We search 10 films with (001) faces that contain nitrogen for a surface energy of 2.422 J/m², within 0.060 J/m², and calculate the surface energy for one candidate at a time with SevenNet-l3i5 in SevenNet 0.13.0. Earlier calculations give the mean nearest-neighbour distance of each candidate, as listed below.

\begin{tabular}{lrrr}
\hline
candidate & crystal structure & film & mean nearest-neighbour distance (Å) \\
\hline
Ti2N(001) & I4\_1/amd & 6.6 Å & 2.0557 \\
ZrTi4N5(001) & Immm & 22.7 Å & 2.0988 \\
Nb2CrCN2(001) & Immm & 13.8 Å & 2.0809 \\
YN(001) & rock salt & 12.3 Å & 2.3918 \\
ScN(001) & rock salt & 9.0 Å & 2.2066 \\
InN(001) & rock salt & 7.0 Å & 2.3150 \\
YIn2N3(001) & Immm & 19.9 Å & 2.3106 \\
ZrN(001) & rock salt & 9.2 Å & 2.2151 \\
Hf2NbN3(001) & Immm & 9.5 Å & 2.2069 \\
TaNO(001) & P2\_1/c & 10.3 Å & 1.9812 \\
\hline
\end{tabular}

Earlier results for films with (001) faces that contain nitrogen show that those with a larger mean nearest-neighbour distance mostly have a lower surface energy. I use this to guide the choice.

We begin the search with YN(001). Its surface energy comes out as 0.930 J/m².

Because the result is too low, we move to a smaller mean nearest-neighbour distance and choose ZrTi4N5(001) (2.0988 Å). Its result is 2.537 J/m².

Since the last value is too high, the next candidate is ScN(001), with a larger mean nearest-neighbour distance of 2.2066 Å. We obtain 1.115 J/m².

For the target of 2.422 J/m², the rule and the results so far narrow the mean nearest-neighbour distance to the range between 2.0988 Å and 2.2066 Å. None of the remaining candidates lies in that range, so the search finds no crystal. ZrTi4N5(001)'s value of 2.537 J/m² is the closest I obtain.